We looked for the biaxial strain in its plane at which the mean nearest-neighbour distance of AlCuI4 (single layer) comes to 2.785 Å, allowing a tolerance of 0.001 Å. Each run used PBE in GPAW. Bear in mind that we can only look at -0.5, 0, +0.5 and +1 %, since those are the settings for which runs can be done here.

The search begins at 0 %, which gives 2.781 Å. The value so far is too low. Since stretching a crystal usually moves its atoms apart, the next setting to try is +1 %, which gives 2.788 Å. From the last two runs, a linear estimate places the target at about +0.57 %. At +0.5 %, the closest available setting, the result is 2.785 Å. That is close enough to the target of 2.785 Å, and the search ends.

The following table gathers the runs described above, listed in the sequence in which they were made.

```
strain (%)  mean nearest-neighbour distance (Å)
0                                         2.781
1                                         2.788
0.5                                       2.785
```